**Sheets that contain tellurium: picking a crystal with the desired electron affinity**

The task is to find, among 11 sheets that contain tellurium, one whose electron affinity is 3.997 eV within 0.030 eV. The electron affinity comes from r2SCAN calculations in GPAW 26.7.0, run for one candidate at a time. For each candidate, the mean nearest-neighbour distance from earlier calculations is as follows.

| candidate | mean nearest-neighbour distance (Å) |
|---|---|
| GaIn5Te3Se3 | 2.64 |
| Sc2Te2Se | 2.83 |
| GeBi2Te4 | 3.02 |
| SnBi2Te4 | 3.10 |
| Al2GaIn3Te2Se4 | 2.53 |
| GeBiSbTe4 | 2.99 |
| PbBi2Te4 | 3.14 |
| BaBi2Te4 | 3.20 |
| Sc2Te3 | 2.88 |
| GeSb2Te4 | 2.98 |
| Ga3TeSe2 | 2.47 |

Earlier results for sheets that contain tellurium show that those with a larger mean nearest-neighbour distance mostly have a larger electron affinity. That guides the choice of the next candidate. I started with GeSb2Te4 and got an electron affinity of 4.167 eV. To bring the value down, the next candidate has a smaller mean nearest-neighbour distance: Sc2Te3 (2.88 Å). The result is 4.725 eV. Against the rule of thumb, Sc2Te3 took the value further from the target. Clearly the mean nearest-neighbour distance does not decide everything, and the search continues. To bring the value down, the next candidate has a smaller mean nearest-neighbour distance: Ga3TeSe2 (2.47 Å). The result is 3.674 eV. Linearly, the last two results point to a mean nearest-neighbour distance near 2.60 Å. The next candidate is GaIn5Te3Se3, whose mean nearest-neighbour distance of 2.64 Å is nearest, and it gives 3.978 eV. With this result inside the tolerance, the search is complete after four runs.